For Zn4CoO5 (Immm), we look for the share of Zn replaced by Mg at which the lattice parameter c equals 15.2012 Å to within 0.0100 Å. Each run uses PBE in VASP 6.6.1. Calculations can be done at 0, 25, 50, 75 and 100 % only, which sets the resolution of the answer.

The search begins at 100 %, which gives 15.0492 Å.

Run one was made at the edge of the available settings. Its value was too low, which leaves settings on one side only. Setting 50 % comes next and gives 15.2022 Å.

With this, the target is met and the search is complete.

An interpolation between the runs puts the exact value of 15.2012 Å at about 50.3 %.